So here's the problem: for Ta (bcc), what share of Ta replaced by Nb gives a volume per atom of 17.581 Å³, to within 0.010 Å³? We'll work it out with PBEsol calculations in GPAW. We can only run the calculation at a fixed set of settings, namely 0, 25, 50, 75 and 100 %.

The first run, at 75 %, gives 17.529 Å³. The result is too low. To find out which direction helps, we make a second run at 100 %, which comes out at 17.452 Å³. If we draw a straight line through the last two runs, it reaches the target at about 58 %. The nearest setting we can use is 50 %, and that gives 17.582 Å³. This is close enough to the target of 17.581 Å³, and we can stop.

To keep track, the table below lists every run so far in the order it was carried out.

```
share replaced (%),volume per atom (Å³)
75,17.529
100,17.452
50,17.582
```